## Locating the biaxial strain in its plane at which GeSe (single layer) reaches a target band gap

Calculations with LDA in VASP determine at which biaxial strain in its plane the band gap of GeSe (single layer) comes to 1.05 eV within 0.03 eV. The available settings are limited to -1.5, 0, +1.5 and +3 %.

The search begins at 0 %, which gives 0.80 eV. The value falls short of the target. To find the direction, we run a second calculation at -1.5 %, which gives 0.55 eV.

The last two runs define a straight line that meets the target at about +1.5 %. We therefore calculate at +1.5 %, the nearest option, which gives 0.95 eV. Since the previous step falls short, we proceed in the same direction to +3 %, which yields 1.07 eV. This satisfies the tolerance, and the search concludes.